## Finding the strain along [001] under uniaxial stress that gives a target volume per atom for Cu2ZnSnS4 (I-4)

Question: at what strain along [001] under uniaxial stress does the volume per atom of Cu2ZnSnS4 (I-4) reach 19.41 Å³, within 0.01 Å³? I answered this with PBEsol calculations in the unnamed code. The setting can only take the values 0, +1, +2 and +3 %.

At +3 % the result is 19.53 Å³. The last value is too high, and stretching a crystal usually gives it more volume. The next setting is therefore +2 %, with a result of 19.49 Å³.

From a linear estimate the target lies at about 0.0 %, so next is 0 %, the closest available. It gives 19.41 Å³. This meets the target within the tolerance. Total: three runs.